# The volume per atom of PdWSeS3 (P3m1) as a function of pressure

For PdWSeS3 (P3m1), the volume per atom depends on the pressure. We look for the setting that gives 18.406 Å³, within 0.070 Å³, using rev-vdW-DF2 in VASP 6.6.1. The available settings are limited to 0, 1.5, 3 and 4.5 GPa. Other settings cannot be computed.

At 0 GPa, the starting point, the value comes out as 19.006 Å³. Here the result is too high. Since pressure lowers the volume per atom, we can tell where to look rather than guess. The next run uses 3 GPa, and it yields 17.949 Å³.

Following the straight line through the last two runs leads to about 1.7 GPa. So the next run is at 1.5 GPa, which yields 18.404 Å³. The result lies within the tolerance, so no further runs are needed.